Here we search 8 films that contain phosphorus for an electron affinity of 3.76 eV within 0.01 eV. We run PBEsol calculations in GPAW 26.7.0, one candidate after the other. Keep in mind that the structures were not relaxed with the same method: the relaxation was done with LDA. For each candidate, the band gap is known from previous calculations. We list these values first.

| candidate | crystal structure | film | band gap (eV) |
|---|---|---|---|
| InCuPI(11-20) | R3m | 6.2 Å | 0.732 |
| Ga2AsP(11-20) | R3m | 3.9 Å | 1.655 |
| Al2AsP(11-20) | P3m1 | 9.8 Å | 1.634 |
| Ga2SbP(11-20) | R3m | 8.1 Å | 0.869 |
| GaAlP2(11-20) | P3m1 | 9.6 Å | 1.612 |
| Al2GaP3(11-20) | P3m1 | 5.8 Å | 0.338 |
| AlInSbP(11-20) | R3m | 8.4 Å | 0.916 |
| Si15P2N18(0001) | – | 7 Å, P at the surface | 1.327 |

Among films that contain phosphorus, a larger band gap has mostly gone with a smaller electron affinity in earlier results. This tells us where to look first.

The search starts at GaAlP2(11-20), and the electron affinity we obtain is 4.03 eV.

The result is above the target, so the next candidate should have a larger band gap. We take Ga2AsP(11-20), whose band gap is 1.655 eV, and get 3.76 eV.

This crystal meets the target of 3.76 eV within the tolerance, so it is the one we were looking for. The search took two runs.